# Matching a target net spin moment per atom among crystals of space group P4/mmm that contain platinum

The question was which of 13 crystals of space group P4/mmm that contain platinum had a net spin moment per atom of 0.9 μB, within 0.1 μB. The net spin moment per atom was calculated for one candidate at a time with PBEsol in FLEUR. Below, each candidate is listed with its density of states near the Fermi level, taken from earlier calculations.

```
candidate	DOS within 0.2 eV of the Fermi level (states/eV per atom)
Fe6CoPt	0.637
Mn4Co3Pt	0.762
TiAgPt2	1.120
Ni6PdPt	1.594
CoNi2Pt3	1.361
MnFePt6	0.806
MnFe5Co2Pt2	0.903
FeCo6Pt	1.161
FeNi6Pt	1.228
MnCo3Pt2	1.145
Fe5Co4Pt	0.747
FeNi5Pt2	1.257
CoNi6Pt	1.431
```

The search was guided by a trend seen earlier for crystals of space group P4/mmm that contain platinum: where the density of states near the Fermi level was higher, the net spin moment per atom was mostly smaller.

The first candidate was MnFePt6, whose net spin moment per atom came out as 1.1 μB. Since the value exceeded the target, the next candidate was MnFe5Co2Pt2, with a higher density of states near the Fermi level of 0.903 states/eV per atom. Its result was 1.7 μB. For MnFe5Co2Pt2, the result departed from the target in spite of its density of states near the Fermi level, so the rule of thumb did not fully hold. A candidate with a higher density of states near the Fermi level was needed because the result was too high. FeNi5Pt2, with 1.257 states/eV per atom, gave 0.8 μB. This crystal matched the target of 0.9 μB, and the search was ended after three runs.